Bi2Sb2Te2Se3S (Pm): adjusting shear strain between [100] and [010] to obtain a required mean nearest-neighbour distance

For Bi2Sb2Te2Se3S (Pm), the question is which shear strain between [100] and [010] yields a mean nearest-neighbour distance of 2.8362 Å, within 0.0004 Å. The answer is sought through LDA calculations performed with CP2K 2026.2. Only the settings 0, +0.75, +1.5 and +2.25 % are accessible to the calculations.

At 0 %, the initial calculation yields 2.8415 Å. An extreme setting was used for the first run, and the resulting value exceeded the target. The remaining settings all lie on one side of it. Of these, +1.5 % came next and gave 2.8360 Å. This meets the target within the tolerance. The search concludes after two runs.